## Finding a chosen maximum zone-centre phonon frequency without LO shift among crystals that contain indium

The target is a maximum zone-centre phonon frequency without LO shift of 175.40 cm⁻¹, within 20.00 cm⁻¹. There are 12 crystals that contain indium to choose from. Candidates are calculated one by one, using MACE-MPA-0 in MACE 0.3.16.

For each candidate, the mean atomic mass is known in advance. It is shown below.

<table>
<tr><th>candidate</th><th>mean atomic mass (u)</th></tr>
<tr><td>InCuAg (I4mm)</td><td>95.4</td></tr>
<tr><td>LaSc2InO6 (R32)</td><td>44.0</td></tr>
<tr><td>Ba2NdIn (Heusler)</td><td>133.4</td></tr>
<tr><td>MgIn2 (I4/mmm)</td><td>84.6</td></tr>
<tr><td>InAuSe2 (P3m1)</td><td>117.4</td></tr>
<tr><td>Sc2InCo (P4/mmm)</td><td>65.9</td></tr>
<tr><td>CaAlInO4 (R3m)</td><td>35.1</td></tr>
<tr><td>In3SbAsP (P3m1)</td><td>95.4</td></tr>
<tr><td>ScIn2BN4 (Cm)</td><td>42.7</td></tr>
<tr><td>InBi2BrO4 (P4/mmm)</td><td>84.6</td></tr>
<tr><td>TiAlIn2SbAs3 (Cm)</td><td>81.4</td></tr>
<tr><td>Ga2InAs3 (Imm2)</td><td>79.8</td></tr>
</table>

Earlier results cover crystals that contain indium. In them, the maximum zone-centre phonon frequency without LO shift is mostly lower where the mean atomic mass is higher. This helps decide which candidate to try.

1. First comes InBi2BrO4. Its result is 532.57 cm⁻¹.
2. This lies above the target. A higher mean atomic mass should help. Ba2NdIn is taken next, with a mean atomic mass of 133.4 u. The result is 69.22 cm⁻¹.
3. A linear estimate from the last two results gives a mean atomic mass of about 122.2 u. InAuSe2 is nearest among those left. Its mean atomic mass is 117.4 u, and it gives 182.96 cm⁻¹.

That is close enough to 175.40 cm⁻¹. So this crystal is the answer. It took three runs.